At which strain along [001] under uniaxial stress does the band gap of Cd6TeSe3S2 (Pm) come to 0.25 eV, within a tolerance of 0.01 eV? To answer this, a series of PBEsol calculations was run in VASP. Calculations are available only at -1.6, -0.8, 0, +0.8 and +1.6 %, so the answer can be given only in terms of these settings.

A first calculation at 0 % gives a value of 0.31 eV. This value is above the target, and to find out which way to proceed a second run is made at -1.6 %, which gives 0.37 eV. A linear estimate based on the last two runs puts the target near +1.60 %. Since the closest setting available is +1.6 %, the run is made there, with a result of 0.25 eV. With this value inside the tolerance, the search is complete, having taken three runs in total.